I search for the biaxial strain in the (001) plane at which the density of Li2VSe2 (Fmm2) comes to 3.608 g/cm³, accepting a deviation of 0.008 g/cm³. Each run is a PBEsol calculation in GPAW. The settings available to me are -2, -1, 0, +1 and +2 %, and nothing in between.

Starting at 0 %, I get 3.666 g/cm³. +2 % is the next setting I try, because the value is too high and stretching a crystal usually lowers its density. It yields 3.583 g/cm³. A straight line through the last two runs reaches the target at about +1.4 %. The nearest available setting is +1 %, which gives 3.624 g/cm³. Since +1 % and +2 % are adjacent settings whose results straddle the target of 3.608 g/cm³, and both fall outside the tolerance, no setting succeeds. I report +1 % as the closest, with 3.624 g/cm³, and an interpolated estimate of about +1.4 %.

For reference, here are all the runs described above, in the order they were carried out.

| strain (%) | density (g/cm³) |
|---|---|
| 0 | 3.666 |
| 2 | 3.583 |
| 1 | 3.624 |